## Which of the crystals of space group R-3 has the minimum direct gap we want

Which of these 13 crystals of space group R-3 has a minimum direct gap of 6.8 eV, give or take 0.2 eV? We go through them one by one, computing the minimum direct gap with LDA in VASP. Before any of this, the structures had been relaxed with a different method, PBEsol. Each candidate's mean atomic mass is already available, as listed here:

| candidate | mean atomic mass (u) |
|---|---|
| CsNbF6 | 42.5 |
| BaSnF6 | 46.3 |
| Ba2BiSbO6 | 70.1 |
| LiNbCl6 | 39.1 |
| MgZrF6 | 28.7 |
| Ba2Hf7S16 | 81.5 |
| Ba2Hf7Se16 | 111.5 |
| Ba2LaTaO6 | 69.1 |
| CaSnF6 | 34.1 |
| MgHfF6 | 39.6 |
| MgSnO3 | 38.2 |
| Ba2Hf7O16 | 71.2 |
| TaNbAg2O6 | 58.6 |

Among earlier results for crystals of space group R-3, those with a higher mean atomic mass mostly have a smaller minimum direct gap, so that is what guides the choice here.

Our first pick is BaSnF6. It comes out at 5.7 eV. Since that is too low, MgSnO3, with a lower mean atomic mass of 38.2 u, is next. Result: 2.9 eV. That went the wrong way: MgSnO3 takes us further from the target, which shows the mean atomic mass alone doesn't decide it. We keep going. Since that is too low, MgZrF6, with a lower mean atomic mass of 28.7 u, is next. Result: 6.9 eV. So the search stops here, since this crystal is the one we were after, found after three runs.